This section describes a search: at which biaxial strain in the (0001) plane does the volume per atom of GaInAsP (P3m1) come to 23.93 Å³, within 0.05 Å³? The calculations were done with r2SCAN, using VASP 6.6.1. Keep in mind that calculations can be run only at -2.4, -1.6, -0.8 and 0 %, so the answer has to be one of these settings.

We start at 0 % and obtain 24.25 Å³. The result so far is too high, and stretching a crystal usually gives it more volume. On that basis the search continues with -0.8 %, which returns 23.94 Å³. The result lies within the tolerance, which completes the search after two runs.